Calculations with HSE06@PBE in GPAW 26.7.0 are used to find, among 10 crystals that contain selenium, a crystal whose band gap equals 1.54 eV to within 0.06 eV. Only one candidate is calculated at a time. The geometries were not relaxed in these calculations but had been optimized earlier with r2SCAN. Known values of the mean atomic mass are collected for every candidate in the table below.

```json
[
  {"candidate": "MgZn5TeSe3S2 (Pm)", "mean atomic mass (u)": 65.0},
  {"candidate": "ZrSe2 (Pca2_1)", "mean atomic mass (u)": 83.1},
  {"candidate": "La4SeS3O4 (Cm)", "mean atomic mass (u)": 66.2},
  {"candidate": "SnSeS (I2_12_12_1)", "mean atomic mass (u)": 76.6},
  {"candidate": "K2SeBr6 (Fm-3m)", "mean atomic mass (u)": 70.7},
  {"candidate": "Zn4Se3S (Cm)", "mean atomic mass (u)": 66.3},
  {"candidate": "ZnCd3Se4 (P2_1)", "mean atomic mass (u)": 89.8},
  {"candidate": "Cd5HgSe3S3 (P3m1)", "mean atomic mass (u)": 91.3},
  {"candidate": "AlGaIn6Se8 (Amm2)", "mean atomic mass (u)": 88.6},
  {"candidate": "MgPbTeSe (R3m)", "mean atomic mass (u)": 109.5}
]
```

Among crystals that contain selenium, earlier results indicate that the band gap is mostly smaller where the mean atomic mass is higher. This trend was used in selecting candidates. For Zn4Se3S, the first candidate, the band gap is calculated to be 2.43 eV. Since the value is too high, the search moves to a higher mean atomic mass. For AlGaIn6Se8, with 88.6 u, 0.85 eV is obtained. A linear estimate from the two most recent results points to a mean atomic mass of about 78.9 u. The nearest remaining candidate is SnSeS, with 76.6 u, for which 2.46 eV is obtained. From a linear estimate, a mean atomic mass of about 83.5 u is expected to give the target. The calculation is therefore performed for ZrSe2 (83.1 u), the closest remaining candidate, giving 1.53 eV. This is within the tolerance of the target, 1.54 eV, and this crystal is therefore identified as the one sought. The search ended after four runs.